Searching crystals that contain nitrogen for a target band gap

Goal of this workflow: among 14 crystals that contain nitrogen, find one whose band gap is within 0.1 eV of 0.8 eV. The candidates are calculated one at a time in Elk at the LDA level. We started from structures that had been relaxed with PBEsol.

Each candidate's mean atomic mass is available from the outset and is listed below.

```
candidate    structure  mean atomic mass (u)
AlN        zinc blende                    20
Al2InN3           Immm                    35
Zr2SN2           P-3m1                    49
Sr3BiN           Pm-3m                    97
BN            wurtzite                    12
Li2SnN2          P-3m1                    32
ScAlN2           P-4m2                    25
VMoN2             R-3m                    44
VMoN2            P-3m1                    44
TaN        zinc blende                    97
NbMoN2           P-6m2                    54
LiRuN           P6_3mc                    41
HfWCN             P3m1                    97
ScInN2            R-3m                    47
```

Earlier results for crystals that contain nitrogen show that those with a higher mean atomic mass mostly have a smaller band gap. This guides which candidate to try next.

First up is AlN. The calculation gives a band gap of 3.2 eV. We need to come down, so we try NbMoN2, whose mean atomic mass of 54 u is higher. The calculation gives 0.0 eV. Going by a straight line through the last two points, the target should sit at a mean atomic mass of about 46 u. The best match still available is ScInN2, with 47 u. Its result is 1.8 eV. A straight line through the last two results puts the target at a mean atomic mass of about 51 u. Of the candidates left, Zr2SN2 comes nearest with 49 u, and it gives 0.5 eV. The search ends here without a match. Based on the results so far and the rule that guided the search, the wanted crystal should have a mean atomic mass between 47 u and 49 u, but none of the untried candidates falls in that range. The closest result came from Zr2SN2, at 0.5 eV.